Calculations with PBEsol in GPAW 26.7.0 are used to determine the biaxial strain in the (001) plane at which the minimum direct gap of SiGeO4 (C2) equals 4.057 eV, within a tolerance of 0.009 eV. Runs are available at -0.75, 0, +0.75 and +1.5 % and at no other settings.

At 0 %, the calculation yields 4.025 eV. This lies below the target. A second run at +1.5 % is needed to establish the direction, and it gives 3.875 eV.

The last step went in the wrong direction, so the next run is made on the other side, at -0.75 %. It gives 4.052 eV. With this value the target of 4.057 eV is met within the tolerance, and the search is finished.